## Which thickness of a film with (110) faces sets the minimum direct gap of SnSe2 (I-42d) to a given value

Question: at what thickness of a film with (110) faces does the minimum direct gap of SnSe2 (I-42d) reach 1.071 eV, within 0.010 eV? I answered this with PBE calculations in the unnamed plane-wave code. Only 8.9, 13.4, 17.8 and 22.3 Å can be run, and nothing in between.

The initial calculation at 17.8 Å gives 1.114 eV. Too high. With a single point the direction is unknown, so a second run at 22.3 Å: 1.078 eV. That is close enough to 1.071 eV to be within the tolerance, so no further runs are needed.